Calculations with PBE+D3 in CP2K were run one candidate at a time to find which of 13 crystals that contain phosphorus gives a mean nearest-neighbour distance of 2.6304 Å within 0.0200 Å.

Known values of the mean atomic mass for the candidates are tabulated below.

| candidate | structure | mean atomic mass (u) |
|---|---|---|
| AlGaSbP | Pm | 62 |
| SrLiAl3P4 | P-43m | 33 |
| MgCuPBr | P4/mmm | 50 |
| Ag2PSe | R-3m | 81 |
| Ga2AsP | P-4m2 | 61 |
| Al2Ga3Sb3P2 | R3m | 69 |
| Ga3InP4 | Amm2 | 56 |
| InB6P7 | Fmm2 | 28 |
| Hg3AsP | P-6m2 | 142 |
| GaAlP2 | P4/mmm | 40 |
| Al2InP2N | I-4m2 | 41 |
| AlBP2 | Pmn2_1 | 25 |
| CdHgPF | P-6m2 | 91 |

Among crystals that contain phosphorus, earlier data showed mean atomic mass and mean nearest-neighbour distance mostly rising together: a higher mean atomic mass usually meant a larger mean nearest-neighbour distance. Candidates were picked accordingly.

1. Run one was done for Ga3InP4 and gave 2.3989 Å.
2. Too low. The next candidate, CdHgPF, had a higher mean atomic mass (91 u) and gave 2.4926 Å.
3. A straight line through the last two results put the target at a mean atomic mass of about 142 u. Of the remaining candidates, Hg3AsP came nearest (142 u) and gave 2.6250 Å.

The requirement was met, and no further crystals were examined.